The biaxial strain in the (001) plane is sought at which ZrHfO4 (Pc) has a band gap of 4.065 eV, within 0.008 eV, using calculations with PBEsol in Quantum ESPRESSO. No settings other than -2.4, -1.6, -0.8 and 0 % were accessible to the calculations.

A first calculation at 0 % gives 3.940 eV. The value from the first run, made at an extreme setting, lies below the target. With the search thus confined to one side, -0.8 % follows and gives 4.003 eV. Drawn through the last two runs, a straight line meets the target at about -1.59 %. The next run is at -1.6 %, the nearest setting, and gives 4.064 eV. The search thus ends after three runs, the target of 4.065 eV being met within the tolerance.